Calculations with r2SCAN in VASP are used to find which of 14 crystals that contain tin has a minimum direct gap of 2.358 eV to within 0.100 eV, treating one candidate at a time. The following table gives, for each candidate, the formation energy taken from earlier calculations.

<table>
<tr><th>candidate</th><th>structure</th><th>formation energy (eV/atom)</th></tr>
<tr><td>Ge2SnS2O4</td><td>P1</td><td>-1.23</td></tr>
<tr><td>Si2SnO6</td><td>C222</td><td>-2.49</td></tr>
<tr><td>Sr2ZrSnO6</td><td>P4/mbm</td><td>-3.08</td></tr>
<tr><td>Mg2SiSnO6</td><td>Cm</td><td>-2.56</td></tr>
<tr><td>ZrHfSn2O6</td><td>P4mm</td><td>-2.68</td></tr>
<tr><td>YNbNi2Sn2</td><td>R3m</td><td>-0.57</td></tr>
<tr><td>NaLaHfSnO6</td><td>F-43m</td><td>-2.92</td></tr>
<tr><td>Sn3N4</td><td>P6_3/m</td><td>0.17</td></tr>
<tr><td>Ge2SnO6</td><td>C222</td><td>-1.61</td></tr>
<tr><td>LaTaSn2O6</td><td>R-3</td><td>-2.50</td></tr>
<tr><td>Sn3P4</td><td>P-43m</td><td>0.04</td></tr>
<tr><td>InAgSn2O6</td><td>I-42m</td><td>-1.43</td></tr>
<tr><td>CaSnO3</td><td>P4mm</td><td>-2.41</td></tr>
<tr><td>Si5Sn</td><td>P2_1/m</td><td>0.08</td></tr>
</table>

Earlier results show a trend for crystals that contain tin: those with a higher formation energy mostly have a smaller minimum direct gap. Candidates are chosen with this in mind.

The first candidate is YNbNi2Sn2, with a calculated minimum direct gap of 0.950 eV. As the value is too low, a candidate with a lower formation energy is selected, namely Ge2SnO6, with -1.61 eV/atom. Its result is 3.233 eV. Joining the last two results by a straight line places the target near a formation energy of -1.21 eV/atom. Among the candidates left, Ge2SnS2O4 (-1.23 eV/atom) is the closest, and its calculation yields 2.286 eV. This crystal is therefore the one sought, and the search ends here.